We looked for the biaxial strain in the (0001) plane at which the volume per atom of TiTaNb2N4 (P3m1) comes to 10.921 Å³, give or take 0.050 Å³. All runs were done with PET-MAD-S 1.6 in UPET. We only have calculations at -3, -1.5, 0, +1.5 and +3 %, so those are the settings to choose from.

A first calculation at 0 % comes out at 10.361 Å³. So far the result is too low. We know that stretching a crystal usually gives it more volume, so the search moves to +1.5 %. That run gives 10.639 Å³. Drawing a straight line through the last two results puts the target near +3.0 %. The nearest setting we can use is +3 %, with a result of 10.912 Å³. With 10.912 Å³ at +3 %, the target of 10.921 Å³ is met after three runs.